Using MACE-MPA-0 in MACE, we search for the biaxial strain in the (0001) plane at which the volume per atom of Zn2Cd4Se5S (P3m1) equals 26.796 Å³ within 0.030 Å³. At present, runs can be done only at -1.5, -1, -0.5 and 0 %.

The first run, at 0 %, gives 27.328 Å³. The value so far is too high. Since stretching a crystal usually gives it more volume, the next run used -0.5 %, which gave 27.146 Å³. By a straight line through the last two points, the target lies near -1.46 %. At -1.5 %, the closest available, the result is 26.784 Å³. This is close enough to the target, and the search ends after three runs.